Calculations with PBEsol in GPAW 26.7.0 were run one candidate at a time to find which of 10 crystals of space group R3 gives a formation energy of −0.71 eV/atom within 0.05 eV/atom.

The mean nearest-neighbour distance of each candidate was already known from earlier calculations and is listed below.

| candidate | mean nearest-neighbour distance (Å) |
|---|---|
| TiCo2SnO6 | 1.97 |
| TiCd2SnO6 | 2.02 |
| CsKSnH6O6 | 1.31 |
| TiCdSb2S6 | 2.48 |
| ScMn2BiO6 | 2.03 |
| MgZn5O6 | 1.97 |
| Al2GaInS6 | 2.40 |
| NiSiBi2O6 | 1.94 |
| Pt4Bi5P3 | 2.54 |
| Zr3Si3N8 | 1.81 |

The candidates were ordered using a trend found in earlier results for crystals of space group R3: those with a larger mean nearest-neighbour distance mostly had a higher formation energy. NiSiBi2O6 was calculated first. Its formation energy came out at −1.53 eV/atom. The value was below the target. TiCdSb2S6 followed, with a larger mean nearest-neighbour distance of 2.48 Å, and yielded −0.62 eV/atom. A linear estimate from the last two results placed the target near a mean nearest-neighbour distance of 2.43 Å. The closest remaining candidate, Al2GaInS6 at 2.40 Å, returned −0.84 eV/atom. The search ended without a match. Based on the results so far and the rule that guided the search, the wanted crystal was expected to have a mean nearest-neighbour distance between 2.40 Å and 2.48 Å, but none of the untried candidates fell in that range. The closest result was that of TiCdSb2S6, at −0.62 eV/atom.